What pressure puts the mean nearest-neighbour distance of Co8SiGe3 (P-6m2) at 2.300 Å? Within 0.001 Å is good enough. We try settings one by one with r2SCAN in VASP. We can't pick any setting we like. We can run at 0, 2.5, 5 and 7.5 GPa, and only there.

Start with 0 GPa. It comes out at 2.322 Å.
The last value was too high. We know pressure usually brings the atoms closer together. That tells us the side to search. 5 GPa is next, and it gives 2.307 Å.
The straight line through the last two results reaches the target near 7.3 GPa. So next is 7.5 GPa, the closest we have. That gives 2.300 Å.
This one is within the tolerance. So we are finished. It took three runs.